Using HSE06 in VASP, we searched among 10 crystals that contain calcium for one whose effective electron mass is 0.38 mₑ, allowing a deviation of 0.03 mₑ, and calculated the candidates one by one. The geometries entering these calculations come from an earlier relaxation with r2SCAN.

Earlier calculations have already given the band gap for every candidate, and these values are collected in the following table.

```
candidate,structure,band gap (eV)
Ca3HfTiO7,I4mm,3.25
Sr2Ca2BiSbO,I4mm,1.41
CaZnC2O6,R-3,6.16
SrCa2S3,P-3m1,3.41
CaMgC2O6,R-3,7.20
CaCdC2O6,R-3,5.55
SrCa2Se3,P-3m1,3.03
Ca6Si2SO,C2/m,1.17
Ca3SiO,Imma,0.63
SrCa2Te3,P-3m1,2.37
```

Earlier results for crystals that contain calcium show that those with a larger band gap mostly also have a larger effective electron mass, and this was used to guide the choice of candidates.

Our starting point was CaCdC2O6, for which the calculation gave 0.83 mₑ. This is too high, so we turned next to a crystal with a smaller band gap, namely SrCa2S3, whose band gap is 3.41 eV. It gave 0.40 mₑ. That matches the target of 0.38 mₑ, and the search was complete.